## The bulk modulus of crystals that contain oxygen: a screening for a specified value

Calculations with PET-OMat-S in UPET are used to find which of 14 crystals that contain oxygen has a bulk modulus of 49.88 GPa to within 6.00 GPa, treating one candidate at a time. Values of the volume per atom from earlier calculations are available for all candidates and are collected below.

```
candidate         structure  volume per atom (Å³)
BaNiSeO                Cmcm                 21.42
Co3Au3O8                R32                 12.53
TiNb2VO8               C2/m                 11.59
KBiO3      cubic perovskite                 15.79
NbVZnCdO7                P1                 14.81
ZnPdO2                 R-3m                 11.97
MgCdWGeO6                R3                 12.96
NaMnFeO4               Imma                 11.60
HfTi2TaO8              Pmmm                 11.62
PtGeO2                 R-3m                 12.69
KSbSO2                 P4mm                 19.52
TaIr3O8                Cmmm                 11.31
Gd2O3                 P-3m1                 14.47
HfVRu2O8              P-4m2                 12.58
```

Earlier results show a trend for crystals that contain oxygen: those with a larger volume per atom mostly have a lower bulk modulus. Candidates are chosen with this in mind.

The search starts with Gd2O3, for which the calculation gives 137.00 GPa. As the value is too high, a candidate with a larger volume per atom is selected, namely KSbSO2, with 19.52 Å³. Its result is 54.70 GPa. The result matches the target of 49.88 GPa within the tolerance, so this crystal is the one sought, found after two runs.